### Tuning the mean nearest-neighbour distance of In5Sb2P3 (Cm) by share of In replaced by Al

This search concerned the share of In replaced by Al needed for In5Sb2P3 (Cm) to reach a mean nearest-neighbour distance of 2.57 Å, within 0.03 Å. The mean nearest-neighbour distance was calculated with PBE, using SIESTA. Only the settings 0, 40, 60, 80 and 100 % were available for the runs.

Starting at 100 %, the first result was 2.46 Å. Since the first run was at the limit of the range and gave too low a value, every remaining candidate lay on one side of it. The following run used 80 % and returned 2.47 Å. The change had been in the right direction but too small, so 60 % was tried next and gave 2.50 Å. A straight line through the last two runs reached the target at about 13 %. The nearest available setting was 0 %, which gave 2.65 Å. A linear estimate from the last two runs put the target at about 32 %, so the next run was made at the nearest available setting, 40 %. It gave 2.52 Å. No setting met the tolerance. The neighbouring settings 0 % and 40 % bracketed the target of 2.57 Å, and the nearer result came from 40 %, at 2.52 Å. Linear interpolation between them placed the target at about 25 %.